## Finding the share of Li replaced by Ag that sets the density of Li2PdH2 (I4/mmm)

We ask at which share of Li replaced by Ag the density of Li2PdH2 (I4/mmm) reaches 5.7 g/cm³, within 0.3 g/cm³. PET-MAD-S 1.6 calculations in UPET 0.3.1 answer this. Calculations are available only at 0, 25, 50, 75 and 100 %.

We start at 100 %. This gives 9.3 g/cm³. The search began at an end of the available settings. That result exceeds the target. The next candidate is 50 %, on the only side left. It yields 6.9 g/cm³. A linear estimate from the last two runs gives about 25 %. We run at 25 %, the closest setting, and obtain 5.6 g/cm³. The result lies within the tolerance. The search ends after three runs.